For Si3N4 (Fd-3m), we seek the share of Si replaced by Ge at which the volume per atom comes to 8.296 Å³ within 0.080 Å³, using PBEsol calculations in VASP. Calculations are available only at 0, 33.3, 66.7, 83.3 and 100 %, so the answer must be chosen from these settings.

A first calculation at 66.7 % yields 9.368 Å³. With the value above the target and no slope available from one run, a second run is made at 33.3 %, giving 8.790 Å³. A linear estimate from the last two results puts the target at about 5 %, so the run is made at 0 %, the closest setting available, and gives 8.301 Å³. With this result inside the tolerance, the search stops.

A complete list of the runs, in the order they were made, appears in the table below.

```
share replaced (%),volume per atom (Å³)
66.7,9.368
33.3,8.790
0,8.301
```